Goal: an ionisation energy of 4.87 eV, within 0.06 eV, among 13 films that contain indium. Candidates are run singly with PBE in the unnamed code.

For each candidate, the band gap is available from earlier calculations. The values are as follows.

<table>
<tr><th>candidate</th><th>crystal structure</th><th>film</th><th>band gap (eV)</th></tr>
<tr><td>GaInBAs3(11-20)</td><td>P3m1</td><td>5.9 Å</td><td>0.21</td></tr>
<tr><td>InAs(110)</td><td>zinc blende</td><td>8.8 Å</td><td>0.79</td></tr>
<tr><td>GaInN2(11-20)</td><td>R3m</td><td>8.5 Å</td><td>0.59</td></tr>
<tr><td>InTlP2(11-20)</td><td>R3m</td><td>10.7 Å</td><td>0.53</td></tr>
<tr><td>Ga2In2AsPN2(11-20)</td><td>–</td><td>7 Å, P at the surface</td><td>0.19</td></tr>
<tr><td>Ga3InP4(11-20)</td><td>P3m1</td><td>4.0 Å</td><td>1.96</td></tr>
<tr><td>In4P3N(11-20)</td><td>R3m</td><td>8.1 Å</td><td>0.82</td></tr>
<tr><td>Ga3InSb4(11-20)</td><td>R3m</td><td>11.2 Å</td><td>0.45</td></tr>
<tr><td>InBP2(11-20)</td><td>P3m1</td><td>3.7 Å</td><td>0.91</td></tr>
<tr><td>YScAlInN4(010)</td><td>Cm</td><td>7.0 Å</td><td>1.44</td></tr>
<tr><td>ScAl2InO6(010)</td><td>P2_1/c</td><td>10.3 Å</td><td>1.73</td></tr>
<tr><td>Al2Ga2InAs2P3(010)</td><td>Cm</td><td>4.0 Å</td><td>1.90</td></tr>
<tr><td>Sc4InN5(110)</td><td>I4/mmm</td><td>9.1 Å</td><td>0.90</td></tr>
</table>

The choice is guided by earlier results for films that contain indium: where the band gap is larger, the ionisation energy is mostly higher as well.

The first candidate is ScAl2InO6(010), with an ionisation energy of 6.07 eV.

The value is too high. InTlP2(11-20), whose band gap is smaller at 0.53 eV, gives 5.05 eV.

A straight-line estimate gives a band gap of about 0.32 eV. Of the remaining candidates, GaInBAs3(11-20) at 0.21 eV is nearest. Result: 4.81 eV.

The target is met within the tolerance, and this crystal ends the search.